# Share of Ga replaced by In as a means of fixing the band gap of GaP (zinc blende)

Target: a band gap of 0.97 eV ± 0.05 eV for GaP (zinc blende). Parameter varied: share of Ga replaced by In. Method: AM05, SIESTA. The available settings are limited to 0, 25, 50, 75 and 100 %, and each run uses one of these.

The first run is made at 75 % and gives 0.87 eV.

The result lies below the target. A single run cannot indicate the direction of change, so a second is made at 100 %, returning 0.70 eV.

Drawing a straight line through the two latest results puts the target near 60 %, so the next run is at 50 %. It gives 1.00 eV.

This is within the tolerance, and the search ends.

The table below records every run in the sequence in which it was made.

| share replaced (%) | band gap (eV) |
|---|---|
| 75 | 0.87 |
| 100 | 0.70 |
| 50 | 1.00 |